### Screening films with (10-10) faces for a target electron affinity

We are given 11 films with (10-10) faces and wish to find one whose electron affinity lies within 0.10 eV of 1.43 eV. The electron affinity is computed for a single candidate at a time, with PBE in Quantum ESPRESSO 7.5. The crystal structures had been relaxed beforehand with PBEsol. Earlier calculations have provided the band gap for every candidate. These are collected in the following table.

| candidate | crystal structure | film | band gap (eV) |
|---|---|---|---|
| SiGe(10-10) | wurtzite | 16.9 Å, H-capped | 0.633 |
| BeO(10-10) | wurtzite | 7.0 Å | 5.595 |
| Sr2MgH6(10-10) | – | 9 Å, H at the surface | 1.573 |
| Sc4Ga3Bi2N9(10-10) | – | 8 Å, Bi at the surface | 0.155 |
| Pb3SeS2(10-10) | P-3m1 | 14.6 Å | 0.767 |
| Si5Se2O8(10-10) | – | 7 Å, Se at the surface | 1.448 |
| Al2InN3(10-10) | – | 8 Å, In at the surface | 0.542 |
| AlAs(10-10) | wurtzite | 10.4 Å | 1.544 |
| Sc2GaN3(10-10) | – | 8 Å, Sc at the surface | 0.844 |
| Al2BN3(10-10) | – | 8 Å, B at the surface | 3.317 |
| BP(10-10) | wurtzite | 11.0 Å | 0.535 |

In earlier results for films with (10-10) faces, those with a larger band gap have mostly had a smaller electron affinity, so we choose candidates with this in mind.

Take Si5Se2O8(10-10) first. Its calculated electron affinity is 4.63 eV. Too high, so a larger band gap is wanted. We take Al2BN3(10-10) (3.317 eV), which yields 3.13 eV. The straight line through the last pair of results reaches the target at a band gap of about 5.435 eV. We therefore take BeO(10-10), whose band gap is 5.595 eV, and find 1.43 eV. This is the crystal we were looking for, so the search ends here.